The study searches 11 crystals that contain niobium for one with a density of states near the Fermi level of 0.720 states/eV per atom, within 0.020 states/eV per atom. We compute the density of states near the Fermi level for one candidate after another, using LDA in SIESTA 5.4.2. Each candidate already has a calculated volume per atom, shown in the table.

```json
[
  {"candidate": "KNbCdWO6", "structure": "F-43m", "volume per atom (Å³)": 12.0},
  {"candidate": "NbVSiC", "structure": "R3m", "volume per atom (Å³)": 12.5},
  {"candidate": "NbMo", "structure": "Cmmm", "volume per atom (Å³)": 16.1},
  {"candidate": "NbSi2", "structure": "P6_222", "volume per atom (Å³)": 14.2},
  {"candidate": "NbFeSn2O6", "structure": "P4/mmm", "volume per atom (Å³)": 11.8},
  {"candidate": "NbC", "structure": "rock salt", "volume per atom (Å³)": 10.9},
  {"candidate": "NbCrO4", "structure": "Cmmm", "volume per atom (Å³)": 10.4},
  {"candidate": "NbAlRu2", "structure": "Heusler", "volume per atom (Å³)": 14.2},
  {"candidate": "TaNbP2", "structure": "C2/m", "volume per atom (Å³)": 15.8},
  {"candidate": "ZrNbTeS3", "structure": "P3m1", "volume per atom (Å³)": 20.6},
  {"candidate": "TiNbC2", "structure": "P4/mmm", "volume per atom (Å³)": 10.4}
]
```

The choice follows a trend in earlier results for crystals that contain niobium: a larger volume per atom usually comes with a higher density of states near the Fermi level. NbFeSn2O6 comes first and gives 0.338 states/eV per atom. Since the value lies below the target, we choose a larger volume per atom and calculate NbMo (16.1 Å³), which gives 0.588 states/eV per atom. The result falls short of the target. We therefore pick ZrNbTeS3, whose volume per atom is larger at 20.6 Å³, and obtain 0.723 states/eV per atom. With this result the search finds its crystal and stops after three runs.